This section asks one question. What biaxial strain in the (001) plane gives ZrHf3O8 (P-42m) a density of 8.83 g/cm³, within 0.02 g/cm³? Runs with PBE in Quantum ESPRESSO 7.5 settle it. The available settings are 0, +0.8, +1.6 and +2.4 %. No others can be used.

At 0 %, the first run yields 9.17 g/cm³.

A value that is too high calls for a change of setting. Since stretching a crystal usually lowers its density, the change went toward +0.8 %. This gave 9.05 g/cm³.

The last two runs suggest, on a straight line, about +2.27 %. So the next run is at +2.4 %, the nearest setting. It gives 8.82 g/cm³.

This matches the target within the tolerance, so the search ends after three runs.

The table shows the full set of runs in their original order.

```
strain (%)  density (g/cm³)
0                      9.17
0.8                    9.05
2.4                    8.82
```